### Steering the lattice parameter a of BaLiAs (P-6m2) with the pressure

At what pressure does the lattice parameter a of BaLiAs (P-6m2) reach 4.447 Å, within 0.003 Å? Calculations with PBEsol in GPAW answer the question. Runs were possible at a fixed set of values, namely 0, 0.5, 1 and 1.5 GPa.

We start at 0.5 GPa. The result is 4.482 Å.

So far the value is too high. Physics tells us that pressure usually shortens the lattice parameters. That points the search toward 1.5 GPa. The run there gives 4.447 Å. The value falls within the tolerance. With two runs, the search is complete.